Which share of Cd replaced by Be gives CdSe (wurtzite) a gap between filled and empty levels of 0.730 eV? We accept any result within 0.010 eV. To find out, we run vdW-DF3-opt2 calculations in Quantum ESPRESSO. Before these calculations, the structures were relaxed. The method used for that step was HSE06. Only the following settings can be chosen for a run: 0, 5.56, 12.5 and 25 %.

Let us start with 25 %. The result is 0.779 eV. The first run sat at one end of the range of settings, and its result came out too high. That leaves settings on one side only. The next run, at 5.56 %, gives 0.594 eV. The target lies between the results at 5.56 % and 25 %. So we try 12.5 %, which lies between them. It gives 0.725 eV. The result is close enough to the target of 0.730 eV. We can stop the search now.